At which share of Si replaced by Ga does the lattice parameter b of Si6GeC5 (Pmm2) reach 9.8332 Å, to within 0.0010 Å? Calculations with PET-OMat-S in UPET are used to find out. A run may be requested at 0, 4.17, 8.33 and 16.67 %, but not at any other setting.

The search starts at 4.17 %. The result there is 9.8380 Å. This is above the target. With only one result, the direction is not yet known, so a second run at 8.33 % is needed. It yields 9.8536 Å. Going in that direction made matters worse. A run at 0 %, on the other side, gives 9.8337 Å. This is within the tolerance of the target, and the search is complete.